A crystal with a target ionisation energy among sheets that contain tellurium

To find which of 9 sheets that contain tellurium reaches an ionisation energy of 4.76 eV (within 0.03 eV), I ran r2SCAN in GPAW 26.7.0 on one candidate after another. All geometries had been relaxed with rev-vdW-DF2 before I ran these calculations. Here is the band gap for each candidate, taken from earlier calculations:

| candidate | form | band gap (eV) |
|---|---|---|
| WTe2 | 2 layers | 1.1 |
| SnTe | 2 layers | 0.3 |
| Pb2TeSe | single layer | 1.1 |
| WMoTe4 | single layer | 1.2 |
| WMoTe2Se2 | single layer | 1.4 |
| Ge2TeSe | single layer | 0.6 |
| MoTe2 | parallel, Te over Te | 1.2 |
| SnSb2Te4 | parallel, Te over a deeper Te | 0.5 |
| WTeSe | 4 layers | 0.4 |

Among sheets that contain tellurium, a larger band gap has mostly gone with a higher ionisation energy in earlier results. I relied on that when picking candidates.

First I calculated MoTe2 and got 4.99 eV. This is too high, so a crystal with a smaller band gap is next: WTe2, with 1.1 eV. It gives 4.75 eV. This is the one, and the search ends here.